**Determination of the thickness of a film with (110) faces that sets the band gap of MgO (rock salt)**

Target: a band gap of 2.03 eV for MgO (rock salt), within 0.03 eV. Parameter: thickness of a film with (110) faces. Method: PBE in Quantum ESPRESSO. Runs are limited to 4.5, 9, 13.5 and 18 Å.

The search starts at 18 Å, with a result of 2.14 eV. Run 1 was made at an extreme setting. Its result exceeds the target, which leaves the settings on one side as the only candidates. 9 Å follows and yields 2.03 eV. This meets the target of 2.03 eV within the tolerance, and the search stops here.